Selecting from crystals that contain molybdenum by mean nearest-neighbour distance

We look for a crystal among 15 crystals that contain molybdenum whose mean nearest-neighbour distance is 1.8985 Å, to within 0.0400 Å. Each candidate is calculated in turn with LAK, using VASP.

The mean atomic mass of each candidate is already known and is listed in the following table.

| candidate | structure | mean atomic mass (u) |
|---|---|---|
| RuMoN2 | P6_3/mmc | 56.3 |
| TiTa2Mo3 | P4/mmm | 116.3 |
| TaMoC2 | P-3m1 | 75.2 |
| Ta2WMo3 | P4/mmm | 138.9 |
| TaV2MoGe2 | P4mm | 87.3 |
| VMo3 | Immm | 84.7 |
| Ti2NiMo | Heusler | 62.6 |
| W3MoO12 | P4/mmm | 52.5 |
| Ti2AlMo | Heusler | 54.7 |
| NbVWMoO10 | Pmm2 | 41.7 |
| WMo3 | P4/mmm | 117.9 |
| TiMo | R-3m | 71.9 |
| W2MoSi5Ge | Cm | 75.2 |
| AlMo3 | Fm-3m | 78.7 |
| W4MoN5 | P-6m2 | 90.1 |

The choice of candidates is guided by earlier results for crystals that contain molybdenum, in which a higher mean atomic mass mostly came with a larger mean nearest-neighbour distance.

The search begins with Ta2WMo3. Its calculated mean nearest-neighbour distance is 2.7908 Å. The result lies above the target. We therefore move to a lower mean atomic mass and calculate TiMo (71.9 u), which yields 2.7322 Å. To bring the value down, we go to a lower mean atomic mass. The candidate NbVWMoO10, at 41.7 u, gives 1.7643 Å. From a linear estimate through the last two results, the target lies near a mean atomic mass of 45.9 u. The closest remaining candidate is W3MoO12, at 52.5 u, which gives 1.9085 Å. This crystal is the one sought, and the search ends with four runs in total.